Which of 13 films that contain titanium has a density of states near the Fermi level of 1.11 states/eV per atom, within 0.04 states/eV per atom? The density of states near the Fermi level is calculated with RPBE in SIESTA, one candidate at a time.

The table below lists the mean nearest-neighbour distance of every candidate, taken from earlier calculations.

```
candidate      crystal structure                     film  mean nearest-neighbour distance (Å)
TiMo2N3(101)                   –   8 Å, Ti at the surface                                 1.97
Ti2O3(0001)                 R-3c                    9.3 Å                                 1.96
TiRe(010)                      –   9 Å, Ti at the surface                                 2.65
Ti7C2N5(100)                C2/m                    9.4 Å                                 2.04
Ti3Al(10-10)                   –  10 Å, Al at the surface                                 2.82
TiMoN2(11-20)              P-6m2                    7.0 Å                                 2.01
TiNiSi2(001)                Pmmn                   14.5 Å                                 2.40
HfTiRe2(010)                   –   9 Å, Hf at the surface                                 2.66
TiAlRe2(010)                   –   9 Å, Al at the surface                                 2.64
TiNbRe2(010)                   –   9 Å, Nb at the surface                                 2.66
Ti2N(001)                 rutile                    6.1 Å                                 2.00
Ti3Ta(10-10)                   –  10 Å, Ta at the surface                                 2.78
ZrTiC2(001)                    –   9 Å, Ti at the surface                                 2.19
```

The choice is guided by earlier results for films that contain titanium, in which a larger mean nearest-neighbour distance mostly comes with a higher density of states near the Fermi level.

First, TiNiSi2(001) is calculated. The result is 0.62 states/eV per atom. Since the value is too low, we choose Ti3Ta(10-10), whose mean nearest-neighbour distance is larger, at 2.78 Å. Its result is 1.48 states/eV per atom. A straight line through the last two results puts the target at a mean nearest-neighbour distance of about 2.62 Å. Among the remaining candidates, TiAlRe2(010) comes nearest, with 2.64 Å, and gives 0.79 states/eV per atom. This is too low, so the next candidate should have a larger mean nearest-neighbour distance: HfTiRe2(010), with 2.66 Å. It gives 1.09 states/eV per atom. Its value matches the target of 1.11 states/eV per atom within the tolerance, and the search stops after four runs.